The biaxial strain in the (0001) plane at which ZrCl3 (P6_3/mcm) reaches a target volume per atom

The aim is to find the biaxial strain in the (0001) plane that gives ZrCl3 (P6_3/mcm) a volume per atom of 26.15 Å³, to within 0.08 Å³. We run calculations with r2SCAN+D3(BJ) in GPAW to find it. Only the following settings are possible for the runs: -0.8, 0, +0.8 and +1.6 %.

At 0 %, the first run gives 25.97 Å³. The result was too low, so the setting had to change. From physics, stretching a crystal usually gives it more volume. This points to +1.6 %, which gave 26.77 Å³.

The target lies between the results at 0 % and +1.6 %. So the next run is at +0.8 %, between the two. It gives 26.37 Å³. The settings 0 % and +0.8 % are neighbours. The target of 26.15 Å³ lies between their results. Neither result is within the tolerance. The closest one is 0 %, with 25.97 Å³. A straight line between the two results reaches the target at about +0.36 %.

The table below lists all runs in the order they were made.

```json
[
  {"strain (%)": 0, "volume per atom (Å³)": 25.97},
  {"strain (%)": 1.6, "volume per atom (Å³)": 26.77},
  {"strain (%)": 0.8, "volume per atom (Å³)": 26.37}
]
```